# Search over pressure for the volume per atom of Cs2CaSnBr6 (P4/mmm)

Search over pressure for Cs2CaSnBr6 (P4/mmm). Target volume per atom: 36.717 Å³ ± 0.200 Å³. Method SevenNet-l3i5, program SevenNet 0.13.0. We can compute at 0, 0.5, 1 and 2 GPa, and at no setting in between.

The starting run, at 0 GPa, yields 39.917 Å³. Current result: too high. Because pressure lowers the volume per atom, 0.5 GPa is the setting to try next. The run gives 38.942 Å³.

Straight-line estimate: 1.64 GPa. Next run at 2 GPa, the nearest available, returns 36.685 Å³. This result is close enough to 36.717 Å³, and the search ends.